## Comparing crystals of space group P4/mmm against a target electronic permittivity

Calculations with PBEsol, run in the unnamed plane-wave code, are made one candidate at a time to find which of 9 crystals of space group P4/mmm reaches an electronic permittivity of 2.0, within 0.1. The table lists the minimum direct gap of each candidate, taken from earlier calculations.

```
candidate,minimum direct gap (eV)
YInF6,4.878
BaYSe2F,1.701
BaSn2PbO6,1.876
Li6BrClO2,4.518
SrCaO2,3.232
BaSrO2,2.057
KLaSn2O6,2.046
K2HF,3.920
SrCaZr2O6,3.576
```

For crystals of space group P4/mmm, earlier results suggest that the minimum direct gap and the electronic permittivity tend to move in opposite directions. Candidates with a larger minimum direct gap are therefore expected to have a lower electronic permittivity.

We start with SrCaZr2O6, which gives 4.7. This is too high, so a crystal with a larger minimum direct gap is tried next: YInF6, whose minimum direct gap is 4.878 eV. It gives 2.1. This is the crystal that was sought, and no further candidates need to be checked.